Candidates among crystals of space group Ama2 for a specified formation energy

I search 16 crystals of space group Ama2 for a formation energy of −0.24 eV/atom ± 0.02 eV/atom, calculating one candidate after another with r2SCAN in GPAW.

Known values of the mean atomic mass for the candidates:

```
candidate,mean atomic mass (u)
SiGe,50.36
ZnSiAs2,60.83
Ga2HgS4,66.90
WMo,139.90
Ag2GePbSe4,101.43
GaCuHg2S4,82.84
MgAg2GeSe4,78.57
Ag2GePbTe4,125.75
TaW2Mo,161.15
ZnSnAs2,83.48
Ga4TeSeS2,68.70
Zn2GeSnAs4,77.72
ZnCu2GeS4,49.17
Zn2SnPbAs4,94.54
Ag2GePbS4,77.98
CdCu2SiTe4,97.25
```

Earlier results for crystals of space group Ama2 show that those with a higher mean atomic mass mostly have a higher formation energy. I use this to guide the choice.

First, ZnCu2GeS4: −0.48 eV/atom. Too low. I pick ZnSnAs2, with a higher mean atomic mass of 83.48 u, and get −0.25 eV/atom. That puts it within the tolerance of the target, so this is the crystal sought, found after two runs.